The task is to find the pressure that gives NaIO4 (I4_1/a) a band gap of 1.866 eV, to within 0.009 eV. The band gap is calculated with PBE in Quantum ESPRESSO. Runs are possible at 0, 3, 6 and 12 GPa and at no other setting.

Starting at 0 GPa, we obtain 1.938 eV. The opening run sat at one end of the range of settings. Its value is too high. This leaves only the settings on one side. The search continues with 3 GPa, which yields 1.871 eV. This value is close enough to the target of 1.866 eV. No further run is needed.